## Biaxial strain in its plane needed for a target minimum direct gap in NbAlAs2Br2 (single layer)

At which biaxial strain in its plane does the minimum direct gap of NbAlAs2Br2 (single layer) reach 0.79 eV, within 0.01 eV? Calculations with PBE in CP2K answer this. Before these calculations, all structures had been relaxed with PBEsol. Values are available at -1.6, -0.8, 0, +0.8 and +1.6 %. Other settings have no entries.

At 0 %, the first run gives 0.76 eV.

Too low. A single run gives no direction, so we try +0.8 %. The result is 0.79 eV. The target is met within the tolerance. The search ends after two runs.